Out of 10 crystals that contain niobium, which one comes to a volume per atom of 13.82 Å³, within 0.20 Å³? We check the candidates one after another with mBEEF in VASP. The table below gives the mean atomic mass, which is known for all candidates:

<table>
<tr><th>candidate</th><th>structure</th><th>mean atomic mass (u)</th></tr>
<tr><td>ZrNbWC3</td><td>P3m1</td><td>67.33</td></tr>
<tr><td>NbRe</td><td>Cmmm</td><td>139.56</td></tr>
<tr><td>TaNb4C2N3</td><td>P-6m2</td><td>61.86</td></tr>
<tr><td>Hf3Nb3B4</td><td>Amm2</td><td>85.74</td></tr>
<tr><td>NbWMo2</td><td>F-43m</td><td>117.16</td></tr>
<tr><td>NbWMo2</td><td>P4/mmm</td><td>117.16</td></tr>
<tr><td>NbAu3</td><td>P4/mmm</td><td>170.95</td></tr>
<tr><td>Nb6AlGa</td><td>Pm-3</td><td>81.77</td></tr>
<tr><td>TaNb</td><td>Cmmm</td><td>136.93</td></tr>
<tr><td>Nb2V3Mo</td><td>R-3m</td><td>72.43</td></tr>
</table>

Earlier results for crystals that contain niobium offer a useful guide: those with a higher mean atomic mass mostly have a larger volume per atom as well.

The search begins with TaNb, giving 17.41 Å³.

That is too high, so the next pick has a lower mean atomic mass: Nb6AlGa, at 81.77 u. It gives 16.92 Å³.

The value lies above the target. A crystal with a lower mean atomic mass should help, so TaNb4C2N3 (61.86 u) is next, giving 10.92 Å³.

A straight line through the last two results puts the target at a mean atomic mass of about 71.48 u. Of the crystals left, Nb2V3Mo comes closest, at 72.43 u, and it gives 15.36 Å³.

On a straight line through the last two results, the target falls at a mean atomic mass of about 68.76 u. So we try ZrNbWC3, the closest one left at 67.33 u, and get 11.25 Å³.

The trail ends here without a match. The pattern in the data points to a mean atomic mass somewhere between 67.33 u and 72.43 u, but no candidate that is still untested lies in that range. Of the crystals we did try, Nb2V3Mo came nearest, with 15.36 Å³.